Calculations with PW91 in GPAW 26.7.0 are used to find the biaxial strain in its plane at which PtSnS4 (single layer) has an ionisation energy of 6.31 eV. A deviation of up to 0.01 eV is accepted. The structures were relaxed with a different method, PBE, before these calculations. A run can be set up at -1, 0, +1 and +2 %, but not at any other setting.

A first run at 0 % gives 6.19 eV. The value lies below the target. Since the direction is not yet known, a second run follows at +1 %. It gives 6.25 eV. A linear estimate from the last two runs points to about +2.0 %. The closest setting on offer is +2 %. It gives 6.30 eV. This result is close enough to the target, so no further run is needed.